### MgS (rock salt): finding the pressure that gives the wanted isotopically pure lattice thermal conductivity at 300 K

I want to know at which pressure the isotopically pure lattice thermal conductivity at 300 K of MgS (rock salt) reaches 41 W/(m K), within 3 W/(m K). I answer this with PBEsol calculations in VASP. The available runs cover 0, 5, 10 and 15 GPa and nothing in between.

My first calculation is at 10 GPa. It gives 46 W/(m K). Since the result is too high and one point gives no direction, I add a run at 5 GPa. It gives 32 W/(m K). This search has no successful setting. Between the neighbouring settings 5 GPa and 10 GPa the result passes the target of 41 W/(m K), but neither run lands within the tolerance. I record 10 GPa, at 46 W/(m K), as the closest. A straight line between the two results crosses the target at about 8.2 GPa.